Among 15 point defects in crystals that contain carbon, we look for one with a maximum gap near the Fermi level of 6.02 eV, to within 0.10 eV. Candidates are calculated one after another with PBEsol in Quantum ESPRESSO 7.5. Earlier calculations give the change in volume per atom for each candidate, as listed below.

| candidate | crystal structure | defect | change in volume (%) |
|---|---|---|---|
| SiC | wurtzite | B-doped, cell of 36 atoms | 1.253 |
| NaAlH2CO5 | Imma | N-doped, cell of 40 atoms | 0.696 |
| Si4GeC5 | P3m1 | Sb-doped, cell of 40 atoms | 1.527 |
| SiCO4 | P1 | Al-doped, cell of 24 atoms | 5.803 |
| HfSi4C5 | I-4 | N-doped, cell of 40 atoms | −0.557 |
| NbInC2 | P6_3mc | N-doped, cell of 32 atoms | −0.566 |
| C | diamond | B-doped, cell of 54 atoms | 0.583 |
| TiSiC2 | P6_3mc | Zr-doped, cell of 32 atoms | 1.588 |
| VAlC2 | P6_3mc | Si-doped, cell of 32 atoms | −1.243 |
| Na2PdC2 | P-3m1 | 16.7% B, −1.2% biaxial strain in the (0001) plane | 1.026 |
| TiC | zinc blende | 25% N | −2.564 |
| CsCSN | Pnma | 25% B | −0.163 |
| Si4SnC5 | P3m1 | Ge-doped, cell of 30 atoms | 0.912 |
| ZnCdC2O6 | R-3 | 25% Ga | 4.867 |
| SiSnC2 | P3m1 | P-doped, cell of 32 atoms | −0.545 |

Within point defects in crystals that contain carbon, earlier results show that candidates with a larger change in volume per atom mostly have a larger maximum gap near the Fermi level. The next candidate is chosen accordingly.

We start with P-doped SiSnC2. The result is 0.68 eV. The value is below the target. The next candidate, Al-doped SiCO4, has a larger change in volume per atom of 5.803 % and yields 5.97 eV. The result is within the tolerance, so this is the crystal that was looked for.